This search examines 13 crystals of space group Cm for a volume per atom of 18.1 Å³, with a tolerance of 0.7 Å³. Each candidate is calculated individually with r2SCAN+D3(BJ), using VASP 6.6.1.

For all candidates, the mean atomic mass is available in advance, as shown below.

```
candidate     mean atomic mass (u)
Al3B3SbN5                     25.4
GaIn3Se3S                     85.4
InB4As2N3                     35.0
ZrPt2Te3Se3                  122.3
Ga6Te4SeS                     86.6
Al3B3AsN5                     21.5
Al3B3PN5                      17.9
Hf2TeSeS2                    104.6
W4TeSe6S                     114.1
W2MoS6                        72.9
Bi3SbTe3SeS2                 127.5
In5BiTe9                     128.8
InB3P2N2                      29.7
```

Since earlier results for crystals of space group Cm show a larger volume per atom mostly where the mean atomic mass is higher, the candidates are chosen with this in view.

The search begins with ZrPt2Te3Se3, which gives 25.2 Å³. This is too high, so a crystal with a lower mean atomic mass is taken next. The choice is GaIn3Se3S, with a mean atomic mass of 85.4 u, and it gives 27.5 Å³. The value obtained for GaIn3Se3S runs counter to the rule of thumb and lies further from the target. Other influences besides the mean atomic mass are thus at work, and the search goes on. As the result exceeds the target, the next candidate should have a lower mean atomic mass. InB4As2N3, at 35.0 u, is chosen and yields 13.9 Å³. As the result falls short of the target, the next candidate should have a higher mean atomic mass. W2MoS6, at 72.9 u, is chosen and yields 17.9 Å³. It is thus the crystal that was sought, and the search ends here.